Tuning the density of HfTiSn2O6 (Amm2) through the strain along [001] under uniaxial stress

At which strain along [001] under uniaxial stress does the density of HfTiSn2O6 (Amm2) come to 7.09 g/cm³, within 0.01 g/cm³? This is answered with calculations using PBEsol in VASP 6.6.1. At settings other than -2.4, -1.2, 0, +1.2 and +2.4 %, no runs could be done.

A first run at 0 % results in 6.99 g/cm³. Up to this point the value was too low. It is known that stretching a crystal usually lowers its density, so the search moved to -2.4 % and obtained 7.09 g/cm³. The difference from the target is within the tolerance, and the search was complete after two runs.